Search over pressure for Mo (bcc). Goal: volume per atom 15.40 Å³ ± 0.02 Å³. Each run uses spline MEAM in LAMMPS 22 Jul 2025. The available settings are limited to 0, 2, 4, 6 and 8 GPa.

Starting at 4 GPa, the calculation gives 15.64 Å³.
The last result was too high. Given that pressure lowers the volume per atom, 6 GPa is chosen next. It yields 15.52 Å³.
By a linear estimate the target lies at about 8.0 GPa. The next run is at the nearest available setting, 8 GPa: 15.41 Å³.
This is within tolerance. The search ends.